## Dependence of the basal-plane thermal expansion coefficient at 300 K of AlN (wurtzite) on the pressure and choice of a working point

The question here is which pressure gives AlN (wurtzite) a basal-plane thermal expansion coefficient at 300 K of 2.44 ×10⁻⁶/K, to within 0.06 ×10⁻⁶/K. Calculations with PBEsol, run in Quantum ESPRESSO 7.5, are used to answer it. The possible settings for a run are limited to 0, 5, 10, 15 and 20 GPa, so the answer has to be found among these values.

Starting at 0 GPa, the result is 3.18 ×10⁻⁶/K.

The value obtained at the extreme setting used first is too high. This leaves only the settings on one side to be examined, beginning with 10 GPa, for which the calculation gives 2.43 ×10⁻⁶/K.

That is within the tolerance, and no further run is needed.